To locate the strain along [111] under uniaxial stress giving a density of 7.344 g/cm³ (within 0.005 g/cm³) for Sc4Co7Ge6 (Im-3m), a series of PET-OMAD-S calculations was run in UPET 0.3.1. The grid of settings comprised -0.8, 0, +0.8 and +1.6 % only.

Starting at 0 %, we obtained 7.376 g/cm³. The value obtained so far was too high. Since stretching a crystal usually lowers its density, the next run used +0.8 %, which gave 7.343 g/cm³. This was within the tolerance, and the search ended.